The biaxial strain in the (010) plane that brings HfO2 (Pnma) to a chosen volume per atom

This search looks for the biaxial strain in the (010) plane that gives HfO2 (Pnma) a volume per atom of 9.91 Å³, within 0.02 Å³. Each run is a calculation with PBE in VASP. The calculations could be run only at -2, -1, 0, +1 and +2 %.

At +1 %, the first calculation yields 10.15 Å³. The value stands too high at this point. Because stretching a crystal usually gives it more volume, the right move is clear. The search goes to 0 %. There it finds 10.03 Å³.

Following a straight line through the last two points leads to about -1.0 %. The nearest setting on offer is -1 %, and it yields 9.91 Å³. It lies within the tolerance of the target. No further run is needed.